The question was which of 15 crystals of three elements had a minimum direct gap of 1.3 eV, within 0.1 eV. We calculated the minimum direct gap one candidate at a time, with TPSS in VASP. The geometries came from an earlier relaxation with rev-vdW-DF2.

For each candidate, the mean atomic mass was known in advance. The table gives it.

<table>
<tr><th>candidate</th><th>structure</th><th>mean atomic mass (u)</th></tr>
<tr><td>WTeSe</td><td>P-3m1</td><td>130</td></tr>
<tr><td>AlB5N6</td><td>Amm2</td><td>14</td></tr>
<tr><td>ScB2N3</td><td>Cmcm</td><td>18</td></tr>
<tr><td>InB2N3</td><td>Cmcm</td><td>30</td></tr>
<tr><td>B6PN5</td><td>R32</td><td>14</td></tr>
<tr><td>MoTeSe</td><td>P6_3mc</td><td>101</td></tr>
<tr><td>Bi2Te2Se</td><td>R-3m</td><td>150</td></tr>
<tr><td>WMoS4</td><td>Pmma</td><td>68</td></tr>
<tr><td>WMoTe4</td><td>P-6m2</td><td>132</td></tr>
<tr><td>SeSI4</td><td>Cmmm</td><td>103</td></tr>
<tr><td>AlB2N3</td><td>Cmcm</td><td>15</td></tr>
<tr><td>ZnSnTe2</td><td>R3m</td><td>110</td></tr>
<tr><td>Tl2ICl</td><td>Amm2</td><td>143</td></tr>
<tr><td>B6AsN5</td><td>R32</td><td>17</td></tr>
<tr><td>Ge2Sb2Te5</td><td>P-3m1</td><td>114</td></tr>
</table>

The choice followed earlier results for crystals of three elements. In these, the minimum direct gap was mostly smaller where the mean atomic mass was higher.

The first candidate was WMoTe4. Its minimum direct gap came out as 0.9 eV. This was too low. We picked SeSI4, with a lower mean atomic mass of 103 u. The result was 0.9 eV. Too low. The next candidate needed a lower mean atomic mass. WMoS4 had 68 u and gave 1.5 eV. Too high. The next candidate needed a higher mean atomic mass. MoTeSe had 101 u and gave 1.2 eV. That was within the tolerance, so this crystal was the one sought. No more crystals were tried.